**Share of In replaced by Al and the Poisson's ratio of InN (wurtzite)**

The task is to find the share of In replaced by Al at which InN (wurtzite) has a Poisson's ratio of 0.2613, within 0.0030. The runs use PBE in the unnamed code. Only the following settings are available: 16.7, 66.7, 83.3 and 100 %.

The first run is at 83.3 %. It gives 0.2532. This is too low. One run does not show the direction. A second run at 16.7 % gives 0.2986.

A straight line through the last two runs reaches the target at about 71 %. The nearest available setting is 66.7 %. It gives 0.2623. That meets the tolerance, and the search stops after three runs.